# Setting the band gap of SiS2 (CdI2 type) by way of the pressure

We look for the pressure that brings the band gap of SiS2 (CdI2 type) to 1.48 eV (tolerance 0.02 eV), calculating with r2SCAN in Quantum ESPRESSO 7.5. Before the calculations, each structure was relaxed with HSE06+D3. Keep in mind that runs are restricted to 0, 2, 4 and 8 GPa.

The first run, at 0 GPa, gives 1.70 eV.

Too high on the first run, at the edge of the range. Only one direction is left to search. With 4 GPa, the result is 1.47 eV. That is within the tolerance, so the search stops here.